Calculations with LDA in GPAW are used to find the share of Pd replaced by Pt at which the formation energy of Pd2Ge (P-62m) comes to -0.4413 eV/atom, allowing a deviation of 0.0100 eV/atom. Calculations can be performed only at the following settings: 0, 16.7, 66.7, 83.3 and 100 %.

The initial run is made at 0 %. It gives -0.5780 eV/atom. The first run used a setting at one end of the available range, and its result was too low. Only settings on one side therefore remain, and the next run uses 16.7 %, which gives -0.5462 eV/atom. According to a straight line through the last two points, the target lies at about 72 %. Of the available settings, 66.7 % is nearest. It yields -0.4418 eV/atom. The result is thus close enough to the target, and the search is complete after three runs.